Our aim was to identify, among 10 crystals that contain germanium, a crystal with a shear modulus of 35 GPa to within 4 GPa. Each candidate's shear modulus was calculated in turn with SevenNet-0 in SevenNet 0.13.0.

As a starting point, the formation energy of each candidate, obtained in earlier calculations, is given in the table below.

```
candidate           formation energy (eV/atom)
Si6GeSnO16 (C2/m)                        -2.33
Pd6Si2Ge (P-62c)                         -0.63
TaW3Si7Ge (Imm2)                         -0.36
Pd4Si3Ge (R3)                            -0.48
NiRuGe2 (P2_1)                           -0.33
MgFeGe (P-62m)                           -0.22
Hf2SiGeO8 (P-1)                          -2.77
CoPd3Si2Ge2 (Pm)                         -0.48
MgSi2Ge2Sn3N8 (P1)                       -0.32
SiGeN2O (P2_1)                           -1.14
```

Since earlier work on crystals that contain germanium found that a higher formation energy usually accompanies a lower shear modulus, the candidates were chosen with this in mind. We began with MgSi2Ge2Sn3N8 and obtained a shear modulus of 45 GPa. That was higher than wanted, so the search continued with MgFeGe, which has a higher formation energy at -0.22 eV/atom. Its result was 34 GPa. This brought the search to an end after two runs: MgFeGe gives 34 GPa, as close to 35 GPa as required.